# Search over biaxial strain in the (001) plane for a specified volume per atom of YSc2In2N5 (Cm)

This memo sets out a search for the biaxial strain in the (001) plane giving YSc2In2N5 (Cm) a volume per atom of 13.091 Å³ within 0.020 Å³, using SevenNet-0 calculations in SevenNet 0.13.0. Runs are limited to -1, 0, +1 and +2 %, and no intermediate settings are available.

A first calculation at -1 % yields 12.652 Å³. It is known that stretching a crystal usually gives it more volume. As the present value is too low, the next run uses 0 %, which returns 12.795 Å³.

Drawing a straight line through the two most recent results puts the target near +2.1 %. At +2 %, the closest available setting, the result is 13.095 Å³. This meets the target of 13.091 Å³ within tolerance. The search is complete after three runs.